Target: a volume per atom of 17.0 Å³ ± 0.1 Å³ for Ta3NbO10 (Amm2). Parameter varied: share of Ta replaced by V. Method: PET-OMat-S, UPET 0.3.1. Calculations can be carried out at the following settings only: 0, 33.3, 66.7 and 100 %.

Starting at 100 %, the calculation yields 15.5 Å³. Since the result at the extreme setting was already too low, the search continues on the one remaining side with 66.7 %, which gives 16.2 Å³.

The last two runs, joined by a straight line, place the target at about 29 %. At 33.3 %, the nearest setting available, the result is 17.0 Å³. The result agrees with the target of 17.0 Å³ to within the tolerance, so the search is complete after three runs.